Runs with LDA in GPAW are used to find a crystal with an electron affinity of 4.45 eV, within 0.04 eV. There are 10 films that contain tellurium to choose from, and they are calculated one at a time. Atomic positions and cells were relaxed beforehand with PBE. Earlier calculations give the band gap for every candidate. They are listed below.

| candidate | crystal structure | film | band gap (eV) |
|---|---|---|---|
| AgInTe2(11-20) | R3m | 7.0 Å | 0.5 |
| Zn3TeS2(10-10) | – | 10 Å, Te at the surface | 0.7 |
| Hg3TeS2(110) | – | 7 Å, S at the surface | 0.3 |
| HgZnTe2(11-20) | R3m | 11.3 Å | 0.7 |
| Y2Te2O(11-20) | P-6m2 | 8.0 Å | 0.8 |
| Cd3Te2S(100) | I-4m2 | 6.8 Å | 1.1 |
| Na2Te(110) | antifluorite | 15.5 Å | 1.9 |
| Mg3TeSeS(11-20) | P3m1 | 8.6 Å | 2.1 |
| HgTe(110) | – | 7 Å, Te at the surface | 0.7 |
| MgCd2Te2Se(11-20) | P3m1 | 6.8 Å | 1.6 |

For films that contain tellurium, earlier results link band gap and electron affinity. A higher value of one mostly comes with a lower value of the other. The choice of candidates follows this.

A first calculation for Mg3TeSeS(11-20) yields an electron affinity of 3.77 eV.

The target is higher than this. A smaller band gap is needed. MgCd2Te2Se(11-20), with 1.6 eV, yields 4.10 eV.

A straight line through the last two results puts the target at a band gap of about 1.1 eV. Among the remaining candidates, Cd3Te2S(100) comes nearest, at 1.1 eV. It gives 4.42 eV.

The tolerance is met. The search ends after three runs.